# Finding the strain along [11-20] under uniaxial stress that gives SiC (P6_3mc) a chosen transverse strain

We want the transverse strain of SiC (P6_3mc) to come to 0.18 %, within 0.05 %, and ask which strain along [11-20] under uniaxial stress achieves this. The answer comes from Tersoff calculations in LAMMPS 22 Jul 2025. Only the settings -3, -1.5, +1.5 and +3 % are open to calculation, and no values in between can be tried.

Starting at +3 %, we find -0.34 %. So far the value is too low. Physics gives a clear hint here: a crystal that is stretched in one direction usually shrinks across it. Following that hint, we move to -1.5 % and obtain 0.20 %. This meets the tolerance, and no further runs are needed. Interpolation between the runs places exactly 0.18 % at about -1.33 %.